Which of the 10 crystals of space group P4/mmm that contain oxygen has a transverse speed of sound of 3.871 km/s, give or take 0.050 km/s? I checked one candidate at a time with SevenNet-l3i5 calculations in SevenNet 0.13.0.

For guidance I had the mean atomic mass of all candidates already, as in this table.

| candidate | mean atomic mass (u) |
|---|---|
| RbLiTa2O6 | 55.03 |
| Sr2NbSnO6 | 48.29 |
| CaHf2PbO6 | 70.03 |
| SrHf2PbO6 | 74.78 |
| LaYAl2O6 | 37.78 |
| BaHf2PbO6 | 79.75 |
| LaGa2BiO6 | 58.33 |
| RbKNb2O6 | 40.64 |
| YCd4PO4 | 63.35 |
| KLaZr2O6 | 45.64 |

To choose, I relied on what earlier results show for crystals of space group P4/mmm that contain oxygen: where the mean atomic mass is higher, the transverse speed of sound is mostly lower. I started with YCd4PO4, which gave 2.193 km/s. Too low, so I picked LaYAl2O6, whose mean atomic mass of 37.78 u is lower. Its result was 4.428 km/s. Going by a straight line through the last two results, a mean atomic mass of about 44.15 u should hit the target. That made KLaZr2O6, with 45.64 u, the next choice, and it gave 3.860 km/s. Since this is within the tolerance, this crystal is the answer, found after three runs.